**Step by step: choosing the biaxial strain in the (0001) plane for a wanted volume per atom in Ga2SiTe (P3m1)**

Using PBE+D3(BJ) in VASP, we will search for the biaxial strain in the (0001) plane at which the volume per atom of Ga2SiTe (P3m1) comes to 25.818 Å³, allowing a deviation of 0.090 Å³. In this tutorial, the only settings we can run are -1, 0, +1 and +2 %.

At 0 %, the first run comes out at 25.552 Å³.

So far the value is too low. Since stretching a crystal usually gives it more volume, the next setting should lie on the side this points to, so we try +1 %. It gives 25.991 Å³. Neighbouring settings 0 % and +1 % bracket the target of 25.818 Å³, yet neither comes within the tolerance, so no setting works here. Of the two, +1 % comes closest, giving 25.991 Å³. Drawing a straight line between the two results, we would reach the target at about +0.6 %.